The question considered is which of 10 tin-doped crystals reaches a substitution energy of 4.3 eV, with a tolerance of 0.2 eV. The substitution energy is computed candidate by candidate, with SevenNet-l3i5 in SevenNet 0.13.0. Earlier calculations give the following values of distance to the site's neighbours for the candidates.

\begin{tabular}{lrrr}
\hline
candidate & crystal structure & defect & mean distance to neighbours (Å) \\
\hline
GeSe2 & I-42d & Sn-doped, cell of 48 atoms & 2.93 \\
GaAlP2 & R3m & Sn-doped, +4.5\% biaxial strain in the (0001) plane, cell of 28 atoms & 2.66 \\
GeBiSbSe4 & – & Sn-doped, sheet, cell of 28 atoms & 3.01 \\
AlN & wurtzite & Sn-doped, cell of 48 atoms & 2.09 \\
MgZnO2 & Pm & Sn-doped, cell of 24 atoms & 2.27 \\
ZrTi2H3 & Ama2 & Sn-doped, cell of 24 atoms & 2.97 \\
In4AsP3 & Cm & Sn-doped, cell of 32 atoms & 2.62 \\
TiSi & Pnma & Sn-doped, cell of 32 atoms & 2.70 \\
GaS & – & Sn-doped, sheet, cell of 36 atoms & 2.54 \\
AlCu2BS4 & I-4 & Sn-doped, cell of 32 atoms & 2.47 \\
\hline
\end{tabular}

Among tin-doped crystals, a larger distance to the site's neighbours has mostly gone with a lower substitution energy in earlier results, and the search uses this as a guide.

The first calculation, for Sn-doped GaAlP2, yields 1.6 eV.

Since the result is below target, Sn-doped AlN is chosen for its smaller distance to the site's neighbours of 2.09 Å. It gives 4.2 eV.

This crystal is the one that was sought, and the search ends here.